## Crystals that contain carbon screened for a prescribed maximum zone-centre phonon frequency without LO shift

Among 11 crystals that contain carbon, the one with a maximum zone-centre phonon frequency without LO shift of 953.0 cm⁻¹, within 20.0 cm⁻¹, is sought. The maximum zone-centre phonon frequency without LO shift is calculated with LDA in SIESTA for one candidate at a time.

The following table lists the mean nearest-neighbour distance of every candidate, as known from earlier calculations.

| candidate | structure | mean nearest-neighbour distance (Å) |
|---|---|---|
| GeSiC2 | P-6m2 | 1.822 |
| NbC | zinc blende | 2.072 |
| TaNbC | P-3m1 | 2.166 |
| MgGeSeC | R3m | 2.090 |
| Si2CN4 | P2_1/m | 1.573 |
| SiPbTeC | R3m | 2.137 |
| TaV3C4 | P-6m2 | 1.997 |
| Zr3C | P6_322 | 2.270 |
| InC | wurtzite | 2.174 |
| SiC | NiAs type | 2.022 |
| InBC | P-6m2 | 2.034 |

Earlier results for crystals that contain carbon show that those with a larger mean nearest-neighbour distance mostly have a lower maximum zone-centre phonon frequency without LO shift. This is used to guide the choice of candidates.

A first calculation is made for TaV3C4, yielding 795.9 cm⁻¹. The last result falls short of the target. A candidate with a smaller mean nearest-neighbour distance is therefore calculated: GeSiC2 (1.822 Å), which yields 947.4 cm⁻¹. The search ends here, since this crystal reaches the target of 953.0 cm⁻¹ within the tolerance after two runs.